Problem: at which strain along [001] under uniaxial stress does the mean nearest-neighbour distance of Ga2In4Sb3As3 (C2) reach 2.5861 Å, within 0.0005 Å? Calculations with PBEsol in VASP answer this. The calculations are restricted to the settings -1.2, 0, +1.2 and +2.4 %.

Starting at 0 % gives 2.5783 Å. The current result is too low. It is known that stretching a crystal usually moves its atoms apart. The search therefore moves to +1.2 %, which yields 2.5819 Å.

From the last two runs, a straight line puts the target near +2.6 %. Taking the closest setting, +2.4 %, gives 2.5860 Å. The deviation from the target 2.5861 Å is within the tolerance. The search ends here.